### Matching a desired formation energy among crystals that contain calcium

Which of 12 crystals that contain calcium has a formation energy of -2.8772 eV/atom, within 0.0700 eV/atom? To find out, the formation energy is calculated with PBE in VASP, one candidate at a time.

The table below gathers the mean nearest-neighbour distance of each candidate, taken from earlier calculations.

```
candidate            mean nearest-neighbour distance (Å)
CaHgSnSe3 (P-6)                                     2.78
SrCaSn2O6 (P4/mmm)                                  2.21
CaTiAl2O6 (R32)                                     1.90
Ca2ZrHfS6 (R3)                                      2.60
Na5SrCaP3 (I-4m2)                                   3.03
CaZn2CdO4 (Amm2)                                    2.06
CaCdI2F2 (R-3m)                                     2.37
CaZrCu2Sn2 (R3m)                                    2.70
Ca2SnPb3Sb2 (P-4m2)                                 3.42
CaLiAlCu (F-43m)                                    2.90
Sr3CaSe4 (Cmmm)                                     3.08
Ca2InN (Cmcm)                                       2.53
```

Among crystals that contain calcium, the mean nearest-neighbour distance and the formation energy tend to rise together in earlier results, so a larger mean nearest-neighbour distance points to a higher formation energy. This helps decide where to look. The first candidate is CaCdI2F2, and its formation energy comes out at -1.7684 eV/atom. Since the value is above the target, the search moves to a crystal with a smaller mean nearest-neighbour distance, namely CaTiAl2O6 (1.90 Å), which gives -2.8744 eV/atom. This result is close enough to the target of -2.8772 eV/atom, which makes this crystal the one sought.